Calculations with PBEsol in GPAW 26.7.0 were used to find the pressure that brought the lattice parameter c of Cs3AuTe (P6_3/mmc) to 7.727 Å, within 0.100 Å. Only the settings 0, 1, 2 and 4 GPa were available for runs.

Started at 0 GPa. Result: 9.737 Å. The value so far was too high. Since pressure usually shortens the lattice parameters, the next run used 1 GPa, on the side this pointed to, and gave 9.213 Å. From a straight line through the last two points, the target lay at about 3.8 GPa. At 4 GPa, the nearest available setting, the result was 7.697 Å. The result lay within the tolerance, so the search stopped there.